Goal: a density of 6.393 g/cm³ (tolerance 0.010 g/cm³) for Nb2AlC (P6_3/mmc), by adjusting the biaxial strain in the (11-20) plane. Method: MACE-MPA-0 in MACE. I can only run calculations at the following settings: -3, -2, -1 and 0 %.

Starting point: 0 %, result 6.311 g/cm³. So far the result is too low. It is known that stretching a crystal usually lowers its density. On that basis I continued with -2 %, which gave 6.461 g/cm³. The linear estimate from the two latest runs is -1.1 %. Taking the nearest setting, -1 %, I obtained 6.387 g/cm³. The result lies within the tolerance of the target, so no further runs are needed.